For NbC (rock salt), we look for the biaxial strain in the (001) plane that brings the mean nearest-neighbour distance to 2.2181 Å, allowing a tolerance of 0.0010 Å. Each run is a calculation with PBEsol in the unnamed code. It is worth stating the constraint explicitly: the only settings available for runs are 0, +1, +2 and +3 %.

Starting at 0 %, we find 2.2249 Å. With the first run at one end of the range and its value too high, there is only one direction left to search. +1 % comes next and yields 2.2179 Å. This result is within the tolerance, so the search is finished. For exactly 2.2181 Å, interpolation between the runs gives a setting of about +0.97 %.